### Finding the biaxial strain in the (0001) plane at which MgGaInO4 (R3m) reaches a wanted density

Using VASP with revTPSS, we search for the biaxial strain in the (0001) plane at which the density of MgGaInO4 (R3m) equals 5.558 g/cm³, allowing 0.009 g/cm³. Runs can be performed at -1.6, -0.8, 0, +0.8 and +1.6 %, but not at any intermediate setting.

We start at +1.6 %, which gives 5.372 g/cm³. The value we have is too low, and stretching a crystal usually lowers its density. This places the next run at +0.8 %, which returns 5.416 g/cm³. Fitting a straight line to the last two runs gives about -1.78 %. Running at -1.6 %, the nearest setting, yields 5.554 g/cm³. This is within the tolerance, so the search ends here after three runs.